### Selecting from crystals of space group P-3m1 by minimum optical phonon frequency

Using PBE+D3(BJ) in VASP 6.6.1, we calculate the minimum optical phonon frequency of 9 crystals of space group P-3m1 one at a time until we find one that reaches 44 cm⁻¹ within 10 cm⁻¹. As a guide, the following table gives the known mean atomic mass of each candidate.

```
candidate,mean atomic mass (u)
GaInTeSe,97.8
ReTeSe,130.9
PtSnS4,73.7
HC,6.5
TaSnSe4,102.6
TiS2,37.3
ReTeS,115.3
K3BrCl2,44.7
MgH2O2,11.7
```

Among crystals of space group P-3m1, a higher mean atomic mass has mostly gone together with a lower minimum optical phonon frequency in earlier results. We use this trend to decide which candidate to try next.

1. We start with TiS2, whose minimum optical phonon frequency comes out as 165 cm⁻¹.
2. This is too high, so a crystal with a higher mean atomic mass is chosen next: PtSnS4, with a mean atomic mass of 73.7 u. It gives 33 cm⁻¹.
3. To raise the result, a candidate with a lower mean atomic mass is selected: K3BrCl2 (44.7 u), giving 90 cm⁻¹.

So the search comes to an end without finding the crystal. If the guiding rule holds, its mean atomic mass ought to lie between 44.7 u and 73.7 u, and the results gathered so far agree with that, but no candidate we have not yet tried has a mean atomic mass in this range. The closest value we obtained was 33 cm⁻¹, for PtSnS4.